The aim is to find, among 10 crystals that contain lead, a crystal whose band gap is 3.310 eV within 0.100 eV. We use GLLB-SC in GPAW and calculate one candidate at a time. Before these calculations, all structures had been relaxed with PBEsol. Below, each candidate is shown with its mean atomic mass, which is known beforehand.

| candidate | structure | mean atomic mass (u) |
|---|---|---|
| Li2HfPbSe4 | Pmm2 | 89.4 |
| SrZrTiPbO6 | P4mm | 53.0 |
| Cd4Pb2SeS5 | P3m1 | 91.9 |
| BaTi2PbO6 | Pmm2 | 53.6 |
| Sr2TiPbO6 | P4mm | 52.6 |
| SnPb2TeSe2 | I4mm | 136.4 |
| Pb6Te3Se2S | P3m1 | 151.3 |
| ZnPbS2 | Cm | 84.2 |
| BaSrPbF6 | P3m1 | 60.7 |
| Mg3PbTe2Se2 | Cm | 86.7 |

In earlier results for crystals that contain lead, a higher mean atomic mass usually came with a smaller band gap. The search makes use of this.

We start with ZnPbS2, which gives 2.099 eV. That falls short. A crystal with a lower mean atomic mass is next, namely BaTi2PbO6 at 53.6 u, giving 3.305 eV. This is the crystal we were after, which ends the search after two runs.